Tuning the transverse strain of KNaTiO3 (C2/c) by strain along [010] under uniaxial stress

Target: a transverse strain of -0.7 % for KNaTiO3 (C2/c), within 0.1 %. The setting varied is strain along [010] under uniaxial stress, and the transverse strain is calculated with PET-OMAD-S using UPET. Only the following settings can be checked: -3, -1.5, +1.5 and +3 %.

First, at -3 %: 0.7 %. So far the value is too high, and a crystal that is stretched in one direction usually shrinks across it. On that basis -1.5 % is next. Outcome: 0.3 %.

The trend is right but the step was too small, so +1.5 % was tried next, giving -0.4 %. From the last two points, a linear estimate places the target at about +2.8 %. The run at +3 %, the closest setting, returns -0.7 %. The result meets the target (-0.7 %) within tolerance. Search complete.

Run log, in chronological order:

```
strain (%)  transverse strain (%)
-3                            0.7
-1.5                          0.3
1.5                          -0.4
3                            -0.7
```